The target is a band gap of 6.4 eV, within 0.2 eV, among 15 crystals of space group R3. We evaluate the candidates singly with HSE06 in VASP. The crystal structures stem from an earlier PBE relaxation.

For every candidate, we know the mean atomic mass in advance, as the table shows.

```
candidate   mean atomic mass (u)
MgZnSiGeO6                  28.6
Sc3Al2GaN6                  28.5
Sc3GaO6                     30.1
MgCdSn2O6                   47.0
Sc3InO6                     34.6
Mg2ZrSiO6                   26.4
AlB6Sb7                     67.4
Ag6WSiO8                    61.7
Sc3AlO6                     25.8
AlGa3O6                     33.2
Sc3Ga3WO12                  37.9
LiNb2AgO6                   39.7
Ti2AgSbO6                   42.1
LaGaBi2O6                   72.3
Ga3InO6                     42.0
```

The choice follows a trend in earlier results for crystals of space group R3: a higher mean atomic mass usually comes with a smaller band gap.

1. Our first calculation, on Sc3Al2GaN6, returns 4.0 eV.
2. Too low. The next candidate, Sc3AlO6, has a lower mean atomic mass (25.8 u) and yields 6.2 eV.

The search therefore ends with this crystal after two runs.